The task is to find which of 11 crystals that contain lanthanum has a formation energy of −1.5056 eV/atom, within 0.0900 eV/atom. We calculate the formation energy for one candidate at a time with PBE in Quantum ESPRESSO 7.5.

The table below lists the mean atomic mass of each candidate, which is already known.

```
candidate	mean atomic mass (u)
LaTlO3 (cubic perovskite)	78.26
CaLaScO4 (I4mm)	41.13
LaAlSe3 (R3c)	80.56
LaIr2 (cubic Laves)	174.45
La2PbO4 (Cmcm)	78.43
La2SO2 (P-3m1)	68.38
BaLaGaO4 (I4mm)	58.57
LaPt2SiGe (P4/nmm)	125.96
NaLaSn2O6 (I-42m)	49.53
LaIn3B4O12 (R32)	35.93
Ca2LaIrO6 (R-3)	50.73
```

For crystals that contain lanthanum, earlier results suggest that the mean atomic mass and the formation energy rise together: a higher mean atomic mass mostly means a higher formation energy. The choice of candidate follows this rule.

The search begins with La2SO2. Its formation energy is −3.1675 eV/atom.

To bring the result up, we choose LaPt2SiGe, whose mean atomic mass of 125.96 u is higher. Its result is −1.0339 eV/atom.

Since the result is too high, the next candidate should have a lower mean atomic mass. We take LaAlSe3 (80.56 u) and get −1.2733 eV/atom.

To bring the result down, we choose LaTlO3, whose mean atomic mass of 78.26 u is lower. Its result is −1.4759 eV/atom.

This is the one we were looking for, found after four runs.